To find the share of In replaced by Al that brings the Debye temperature of InAs (zinc blende) to 239.76 K (within 6.00 K), I ran a series of PET-OMAD-S calculations with UPET. You can't pick an arbitrary value here. Runs are possible only at 0, 25, 50, 75 and 100 %.

I started at 25 %, which gives 251.64 K.

Too high, but a single run doesn't show the trend. A second run at 50 % gives 277.70 K.

The change went the wrong way, so the next setting is 0 %, on the other side, giving 236.89 K.

That meets the target within the tolerance, and the search ends here.

Interpolated between the runs, the setting for exactly 239.76 K is about 4.9 %.